### Searching over the biaxial strain in the (010) plane for a target strain normal to the plane in Ti2CoNiSi2 (Amm2)

For Ti2CoNiSi2 (Amm2), which biaxial strain in the (010) plane gives a strain normal to the plane of 1.5 %, to within 0.3 %? Calculations with MACE-MPA-0, run in MACE 0.3.16, will tell us. The set of available settings is limited to -3, -1.5, +1.5 and +3 %.

The first calculation is made at -3 % and gives 3.2 %.

At this stage the value is too high. We know that a crystal that is stretched in a plane usually gets thinner across it, so we move to -1.5 % and obtain 1.6 %. With 1.6 % at -1.5 %, the target is met, after two runs in all.